Objective: find the isotropic strain at which the volume per atom of Au (fcc) reaches 17.8 Å³, within 0.1 Å³. Method: r2SCAN calculations in the unnamed plane-wave code. Calculations can be carried out for 0, +0.5, +1, +1.5, +2, +2.5 and +3 % only, and at no other setting.

Run 1 at 0 %: 17.5 Å³.

The current value is too low. Since a stretched lattice has more volume per atom, the next run uses +0.5 %. It gives 17.8 Å³. The result meets the target of 17.8 Å³ within tolerance. The search ends after two runs.